We search 12 crystals of space group Pmmm for a density of 5.27 g/cm³, allowing a deviation of 0.50 g/cm³. The calculations, one candidate at a time, use PBEsol in VASP 6.6.1. The mean atomic mass of every candidate is known in advance and is given in the following table.

```
candidate    mean atomic mass (u)
InNiCuPd                    85.87
Fe3Ni8Pt                    69.35
HfRu2W                     141.12
Pt10Si2SnPb                166.63
TiAl3                       32.20
ZrTa2NbSi4                  82.30
Ti3NbSi4                    43.61
Ge2Sn2Te3S                  99.69
Ti2TaNbAl12                 43.34
NbVCr2O8                    31.32
SrCa                        63.85
LiLaCdSbAs                  90.99
```

Earlier results for crystals of space group Pmmm show that those with a higher mean atomic mass mostly have a higher density, and we use this to guide the choice of candidates.

The first candidate is HfRu2W, and the calculation gives 15.07 g/cm³.

Since we are above the target, the next candidate should have a lower mean atomic mass. We choose Ti3NbSi4, whose mean atomic mass is 43.61 u, and get 5.00 g/cm³.

The search among the crystals is complete, since this one meets the target of 5.27 g/cm³.